The task is to find the biaxial strain in the (001) plane at which the volume per atom of AlCdAgTe3 (Cm) reaches 31.143 Å³, within 0.030 Å³. Each run is a PBEsol calculation in VASP 6.6.1. The workflow accepts -0.8, 0, +0.8 and +1.6 % as settings and no others.

At +0.8 %, the first run yields 31.579 Å³.

The current value is too high. Since stretching a crystal usually gives it more volume, the next run uses 0 %, which gives 31.371 Å³.

Drawing a straight line through the last two results puts the target near -0.88 %. The next run uses -0.8 % and gives 31.157 Å³.

This value is close enough to the target, and the search stops here.